Which of 12 crystals of space group R3m has a bulk modulus of 106 GPa, within 3 GPa? The bulk modulus is calculated with MACE-MPA-0 in MACE, one candidate at a time. Below is the volume per atom for each candidate, as found in earlier calculations.

```
candidate    volume per atom (Å³)
In3B2Sb4P                    26.6
GdTlTeSe                     33.2
Zn2TeSe                      26.7
Zn3Cd2Se2S3                  24.0
Cd2TeS                       31.3
Ga2CS                        15.9
Ti3NbCo8                     12.6
Al2In3P5                     24.1
Al4NiCu2                     14.2
Al3Ga2Sb4As                  28.5
AlGaBiSb                     31.5
CaHfO2                       16.8
```

For crystals of space group R3m, earlier results link a larger volume per atom to a lower bulk modulus in most cases, which helps pick the next candidate. The first candidate is Ti3NbCo8, with a bulk modulus of 195 GPa. That is too high, so the next candidate has a larger volume per atom: Zn2TeSe, at 26.7 Å³. It gives 49 GPa. The result falls short of the target, so a crystal with a smaller volume per atom follows. CaHfO2, with 16.8 Å³, gives 71 GPa. Below the target. Al4NiCu2 has a smaller volume per atom, 14.2 Å³, and gives 106 GPa. That matches 106 GPa within the tolerance. The search stops after four runs.